## The in-plane stress of GaInSb2 (P3m1) as a function of biaxial strain in the (0001) plane

At which biaxial strain in the (0001) plane does the in-plane stress of GaInSb2 (P3m1) reach −1.998 GPa, within 0.200 GPa? I answer this question with calculations using PBE+D3 in VASP. Calculations are available only at the following settings: -2, -1, +1 and +2 %.

The first run, at +2 %, gives 1.759 GPa. The search has so far produced a value that is too high. As more stretching needs more tensile stress, the setting to try next is +1 %. Its result is 0.943 GPa. The straight line through the previous two results meets the target near −2.6 %. I chose −2 % as the closest setting and obtained −2.072 GPa. This meets the target of −1.998 GPa within the tolerance, which concludes the search.